The question is which of 15 films that contain nitrogen has a work function of 3.268 eV, within 0.100 eV. Candidates were calculated one after another with LDA using CP2K 2026.2.

The candidates are listed below together with their mean nearest-neighbour distance, as determined in earlier calculations.

| candidate | crystal structure | film | mean nearest-neighbour distance (Å) |
|---|---|---|---|
| Ti4CN(100) | I-4m2 | 6.2 Å | 2.0168 |
| ScTiN2(010) | Pmmn | 4.4 Å | 2.0519 |
| Ti5VN6(100) | C2/m | 12.6 Å | 2.0214 |
| In5As3N2(001) | – | 14 Å, N at the surface | 2.4771 |
| CdCN2(10-10) | R-3m | 5.1 Å | 1.4505 |
| ZrN(001) | rock salt | 13.7 Å | 2.2075 |
| VN(11-20) | WC type | 8.1 Å | 1.9644 |
| Ti2N(001) | rutile | 7.5 Å | 1.9755 |
| Ti4CN3(010) | C2/m | 4.5 Å | 2.0368 |
| ZrAlMoN3(110) | I4mm | 6.5 Å | 2.0134 |
| Sc2AlN3(100) | C2/m | 4.6 Å | 1.9729 |
| VMoN2(10-10) | P-3m1 | 9.7 Å | 2.0114 |
| TiN(001) | rock salt | 10.6 Å | 2.0417 |
| Al3B2N5(001) | – | 10 Å, B at the surface | 1.7568 |
| Y2Sc3N5(001) | – | 11 Å, Y at the surface | 2.2036 |

In the search, use was made of the tendency, seen in earlier results for films that contain nitrogen, of a larger mean nearest-neighbour distance to go mostly with a smaller work function.

A value of 4.457 eV was obtained for the first candidate, VN(11-20).

A crystal with a larger mean nearest-neighbour distance was needed after this high value, and ZrN(001), at 2.2075 Å, was calculated, giving 2.651 eV.

A straight line through the last two results places the target at a mean nearest-neighbour distance of about 2.1244 Å. Of the remaining candidates, ScTiN2(010) comes nearest (2.0519 Å), and it gave 2.610 eV.

Against the rule of thumb, ScTiN2(010) led away from the target. The mean nearest-neighbour distance is thus not the sole factor, and further candidates were considered. As the value fell short of the target, Sc2AlN3(100), whose mean nearest-neighbour distance is smaller at 1.9729 Å, was calculated next and gave 3.521 eV.

By a linear estimate from the two latest results, the target corresponds to a mean nearest-neighbour distance of about 1.9948 Å. The closest remaining candidate, VMoN2(10-10) at 2.0114 Å, yielded 4.884 eV.

The result for VMoN2(10-10) moved away from the target, contrary to the rule of thumb, so the mean nearest-neighbour distance does not alone determine the outcome. The search was continued. A crystal with a larger mean nearest-neighbour distance was needed after this high value, and TiN(001), at 2.0417 Å, was calculated, giving 3.232 eV.

Since the result corresponds to the target of 3.268 eV, this crystal was taken as the one sought.